Among 9 crystals of space group R3m, a crystal with a minimum direct gap of 1.85 eV is sought, with a tolerance of 0.08 eV. Each candidate is calculated in turn, using LDA in CP2K. The crystal structures had been relaxed with PBE before these calculations.

The following table lists the mean atomic mass, which is known for every candidate.

| candidate | mean atomic mass (u) |
|---|---|
| Al3InP4 | 39.96 |
| Si2GeN4 | 26.40 |
| Al7As5P2 | 44.67 |
| MgZn4Se4S | 63.38 |
| SiC4 | 15.23 |
| Al3InAs4 | 61.93 |
| Al3InSb4 | 85.35 |
| Al2In3As2P3 | 64.12 |
| MgPbSeS | 85.63 |

Among crystals of space group R3m, a higher mean atomic mass mostly goes with a smaller minimum direct gap, as earlier results show. The search uses this to choose the next candidate. Al3InSb4 is calculated first. The result is 0.47 eV. A result that is too low calls for a lower mean atomic mass. The candidate Al7As5P2 has 44.67 u. It yields 1.81 eV. With this result, the target of 1.85 eV is met within the tolerance. The crystal sought has thus been found.